Which value of the share of Al replaced by Ga gives AlN (zinc blende) the wanted static permittivity

We sought the share of Al replaced by Ga at which the static permittivity of AlN (zinc blende) reaches 9.03, within 0.10. The static permittivity was calculated with PBE in VASP. Only 0, 25, 50, 75 and 100 % are available as settings for the runs.

A first calculation at 100 % yields 11.07.

An extreme setting was tried first. It gave a value that was too high, which left settings on one side only. The second run, with 50 %, gave 9.61.

The linear estimate is 30 %. The nearest setting we can use is 25 %. It gives 9.06.

This lies within the tolerance, which ends the search after three runs.